The aim was to find the biaxial strain in the (010) plane that brings the minimum direct gap of TaNbO5 (Pmc2_1) to 2.694 eV, within a tolerance of 0.010 eV, on the basis of RPBE calculations carried out in SIESTA. All calculations were carried out on structures that had been relaxed beforehand using r2SCAN. Runs can be carried out only at -1.5, 0, +1.5 and +3 %, with no intermediate settings.

A first calculation at +1.5 % gives a value of 2.606 eV. This falls below the target, so a second run at +3 % was needed to see which way to proceed, and it gives 2.530 eV. From a straight line through the last two points, the target should lie at roughly −0.2 %. The run at 0 %, the nearest setting available, yields 2.688 eV. The value is within the tolerance, which ends the search.